Take 12 crystals of three elements. We're looking for a minimum direct gap of 2.094 eV, to within 0.100 eV. We compute one candidate at a time, with RPBE in SIESTA. The structures weren't relaxed with the same method. That was done beforehand with PBEsol. Here's the mean atomic mass of each candidate. That part is known already.

| candidate | mean atomic mass (u) |
|---|---|
| SrZrO3 (P6_3/mmc) | 45 |
| ScInN2 (Pna2_1) | 47 |
| Mg4ZnO5 (Immm) | 24 |
| ZrSiC2 (P3m1) | 36 |
| Ge3CO8 (C2) | 30 |
| Si3SnO8 (P3) | 28 |
| Al2SbAs (R3m) | 63 |
| TaNO (C2/m) | 70 |
| TaCuO3 (R-3c) | 58 |
| LiMnO2 (Fddd) | 23 |
| Pb2SeS (R-3m) | 131 |
| GeSnO4 (P2_1/c) | 43 |

Here is a useful trend. Among crystals of three elements, when the mean atomic mass is higher, the minimum direct gap is mostly smaller. Earlier results show this. We follow it.

For ZrSiC2, the minimum direct gap is 0.780 eV. That's our starting point.

Too low. So next we want a lower mean atomic mass. That's Mg4ZnO5, at 24 u. It gives 3.777 eV.

A linear estimate from the last two results says: mean atomic mass near 31 u. The nearest candidate left is Ge3CO8, with 30 u. Result: 3.551 eV.

So the search ends without a match. From what we have seen, and from the rule we used, the right crystal would have its mean atomic mass between 30 u and 36 u. No remaining candidate has that. The closest was ZrSiC2, with 0.780 eV.